**Finding the thickness of a film with (10-10) faces that gives AlAs (wurtzite) the wanted mean nearest-neighbour distance**

The goal is a mean nearest-neighbour distance of 2.4426 Å for AlAs (wurtzite), with a tolerance of 0.0010 Å, and the setting we vary is the thickness of a film with (10-10) faces. Each run is a PBE calculation in VASP. The set of possible runs is limited to 3.5, 7, 10.5 and 14 Å.

At 3.5 Å, the first calculation comes out at 2.4213 Å.

So the opening run was at the edge of the range, and it gave too low a value. There is no room to go further out, which means every remaining candidate is on one side. We take 10.5 Å next and get 2.4421 Å. This is close enough to the target of 2.4426 Å, and we can stop.